At which biaxial strain in the (001) plane does WSi2 (I4/mmm) have a density of 9.54 g/cm³, within 0.02 g/cm³? This is determined with PBE calculations in GPAW. The available settings are limited to -1, -0.5, 0, +0.5 and +1 %. No other values can be run.

The search begins at 0 %, with a result of 9.69 g/cm³. The current value is too high, and stretching a crystal usually lowers its density. The search therefore moves to +1 %. The result there is 9.53 g/cm³. The result lies within the tolerance, and no further runs are needed.